# Fe3Co2Ni7 (Pmm2): finding the biaxial strain in the (001) plane that gives the wanted mean nearest-neighbour distance

This report tracks a search: we vary the biaxial strain in the (001) plane for Fe3Co2Ni7 (Pmm2) until its mean nearest-neighbour distance reaches 2.4952 Å within 0.0010 Å, calculating with EAM in LAMMPS. At present the workflow accepts just the settings 0, +1.2, +2.4 and +3.6 %.

We begin with a run at +2.4 %, which gives 2.4859 Å. Since the value is too low and one point gives no direction, we make a second run at +3.6 %. It yields 2.4756 Å. Drawing a straight line through the last two results, we expect the target at about +1.3 %. The closest setting we can use is +1.2 %, which gives 2.4949 Å. This falls within the tolerance, which completes the search in three runs.